# Finding the pressure that gives KLaTiO4 (P4/nmm) the wanted maximum zone-centre phonon frequency without LO shift

Goal: find the pressure at which KLaTiO4 (P4/nmm) has a maximum zone-centre phonon frequency without LO shift of 885 cm⁻¹, give or take 2 cm⁻¹. Method: PBEsol in VASP. The settings we could run are 0, 2.5, 5 and 7.5 GPa. Nothing in between was computed.

Run 1 at 0 GPa comes out at 862 cm⁻¹. First run: an extreme setting, and the value is too low. There is nothing further out in that direction, so the search moves the other way. 5 GPa gives 885 cm⁻¹. That meets the target of 885 cm⁻¹ within the tolerance. The search is finished.